Which pressure yields a lattice parameter a of 4.64 Å (within 0.01 Å) for CaMg2Bi2 (P-3m1)? We answer with PBEsol calculations in SIESTA. Only 0, 1, 2 and 4 GPa are available as settings for the runs.

A first run at 2 GPa returns 4.69 Å.

The current result is too high. We use the fact that pressure usually shortens the lattice parameters and choose 4 GPa as the next setting. This run gives 4.64 Å.

This matches the target 4.64 Å within the tolerance, so no further run is needed. The search uses two runs.